Here the target is a lattice parameter c of 8.806 Å for Hf2TiVN4 (P4mm), within 0.005 Å, and the quantity we vary is the pressure. Calculations are done with CHGNet 0.3.0 in the chgnet package. Keep in mind that calculations are available only at 0, 2, 4 and 8 GPa, so the answer has to be one of these settings.

Starting at 0 GPa, we find 8.832 Å.

So far the result is too high. Recall that pressure usually shortens the lattice parameters. Following that, we try 2 GPa next and obtain 8.807 Å.

The target is met within the tolerance, and the search is complete.